Finding the pressure at which CdPb4Te5 (C2/m) reaches a target lattice parameter b

The target for CdPb4Te5 (C2/m) is a lattice parameter b of 4.50 Å, within 0.01 Å. The setting to find is the pressure, and HSE06 calculations in VASP 6.6.1 are used for it. Only a fixed set of settings can be run here: 0, 1.5, 3, 4.5 and 6 GPa.

A first run at 0 GPa comes out at 4.54 Å. So far the result is too high. We know that pressure usually shortens the lattice parameters. That points to 1.5 GPa, which gives 4.50 Å. That is within the tolerance, so the search stops here.